Pressure needed to reach a target density for Al4In2BiAs4P (P3m1)

Goal: find the pressure at which Al4In2BiAs4P (P3m1) has a density of 5.013 g/cm³ within 0.020 g/cm³, using SevenNet-l3i5 calculations in SevenNet. Sampling is restricted to 0, 1.5, 3, 4.5 and 6 GPa, with nothing in between.

With 0 GPa as the starting point, the value is 4.568 g/cm³.

It is known that pressure raises the density. With the current value too low, that points to 3 GPa, and the run there gives 4.801 g/cm³.

A straight line through the last two runs reaches the target at about 5.7 GPa. The nearest available setting, 6 GPa, gives 5.008 g/cm³.

The target of 5.013 g/cm³ is met within the tolerance, and the search is complete after three runs.

Each run named in the text is listed here, earliest first.

```
pressure (GPa),density (g/cm³)
0,4.568
3,4.801
6,5.008
```